The pressure is sought at which the band gap of W3MoSe8 (P-6m2) reaches 0.727 eV, within 0.020 eV. This is answered by calculations with TASK in GPAW. Before these calculations, the structures had been relaxed with PBE+D3(BJ). No settings other than 0, 2, 4 and 8 GPa can be used for the runs.

The starting point is 0 GPa. There, 1.119 eV is found. Too high a value was returned by the first run. That run had been made at an extreme setting. For this reason the remaining candidates all lie on one side, and 2 GPa is taken next. The result is 0.988 eV. The last step went the right way, but not far enough. So 4 GPa is tried, further on. It gives 0.885 eV. The target is placed at about 7.1 GPa by a straight line through the last two runs. The run at 8 GPa, the nearest setting, gives 0.719 eV. The result is close enough to 0.727 eV, and the search is complete.